The share of Al replaced by Ga is sought at which AlBAsN (P-6m2) has a mean nearest-neighbour distance of 1.880 Å within 0.001 Å. Each run is a PBE+D3(BJ) calculation in VASP. Runs can be performed at 0, 25, 50, 75 and 100 % and at no other setting.

The first run, at 0 %, gives 1.878 Å.

Since the first run, at an extreme setting, came out too low, only the settings on one side remain. Setting 25 % follows and gives 1.880 Å. This meets the target within the tolerance, and no further runs are needed.